# Screening crystals of space group Cm by maximum zone-centre phonon frequency without LO shift

The search looks among 12 crystals of space group Cm for one with a maximum zone-centre phonon frequency without LO shift of 556 cm⁻¹ ± 20 cm⁻¹. Candidates are calculated one by one with SevenNet-l3i5 in SevenNet. The following table gives the known mean atomic mass of every candidate.

```json
[
  {"candidate": "Ga2Pd3Sn2", "mean atomic mass (u)": 99.45},
  {"candidate": "GdGa2InO6", "mean atomic mass (u)": 50.75},
  {"candidate": "Al2In4Sb3N3", "mean atomic mass (u)": 76.71},
  {"candidate": "AlInO3", "mean atomic mass (u)": 37.96},
  {"candidate": "Cd2Hg2SeS3", "mean atomic mass (u)": 100.14},
  {"candidate": "MgZn2CdTe4", "mean atomic mass (u)": 97.23},
  {"candidate": "MnFe2Ni2Pd", "mean atomic mass (u)": 65.07},
  {"candidate": "NiCuAgPd", "mean atomic mass (u)": 84.13},
  {"candidate": "Al3SbAsP", "mean atomic mass (u)": 51.43},
  {"candidate": "GePb2C", "mean atomic mass (u)": 124.76},
  {"candidate": "Si7Ge3Pb2", "mean atomic mass (u)": 69.07},
  {"candidate": "CsRbGa6", "mean atomic mass (u)": 79.59}
]
```

The search draws on a trend seen earlier for crystals of space group Cm: a higher mean atomic mass mostly comes with a lower maximum zone-centre phonon frequency without LO shift. The first candidate is GdGa2InO6, with a maximum zone-centre phonon frequency without LO shift of 642 cm⁻¹. That is too high, so a crystal with a higher mean atomic mass comes next: MnFe2Ni2Pd, with a mean atomic mass of 65.07 u. It gives 260 cm⁻¹. Linear estimate from the last two results: a mean atomic mass of about 53.97 u. Nearest remaining candidate: Al3SbAsP (51.43 u). Result: 377 cm⁻¹. No untried candidate has a mean atomic mass between 50.75 u and 51.43 u, the range that the results and the search rule point to. The search therefore ends without a result after three runs. The closest computed value was GdGa2InO6's, 642 cm⁻¹.